## Selecting by formation energy among crystals that contain niobium

Among 15 crystals that contain niobium, I wanted to find one with a formation energy of -1.65 eV/atom, allowing 0.04 eV/atom. Rather than calculating all of them, I computed the formation energy with r2SCAN+D3(BJ) in VASP 6.6.1 for one candidate after another.

The table below gives the mean nearest-neighbour distance for each candidate, as obtained in earlier calculations.

| candidate | structure | mean nearest-neighbour distance (Å) |
|---|---|---|
| NbReWSnS8 | Pmm2 | 2.4428 |
| NbI2O | C2 | 2.3328 |
| NbMoSe4 | P-6m2 | 2.5612 |
| NbInF8 | Amm2 | 1.9746 |
| Nb2PdSe3S3 | Cm | 2.4396 |
| TiNb2MoSe8 | Pmm2 | 2.5615 |
| NbMoTe2Se2 | P3m1 | 2.6305 |
| Nb2TeSe2S | P3m1 | 2.5880 |
| NbW3SeS7 | P3m1 | 2.4312 |
| NbMo2Se3S3 | P3m1 | 2.4662 |
| NbReMo2S8 | Pmm2 | 2.3996 |
| TiNbS4 | P-3m1 | 2.4426 |
| NbSn2SeS5 | P3m1 | 2.5525 |
| TaNbS4 | C2/m | 2.4583 |
| NbWMo2S8 | Pmm2 | 2.4094 |

In earlier results for crystals that contain niobium, the mean nearest-neighbour distance and the formation energy have mostly risen together, a larger mean nearest-neighbour distance going with a higher formation energy. I follow this trend in picking the next candidate.

The first candidate is TaNbS4, with a formation energy of -1.27 eV/atom. Too high. The next choice is therefore NbI2O, with a smaller mean nearest-neighbour distance of 2.3328 Å. Its result is -1.65 eV/atom. This is the crystal I was looking for, so the search ends here, after two runs.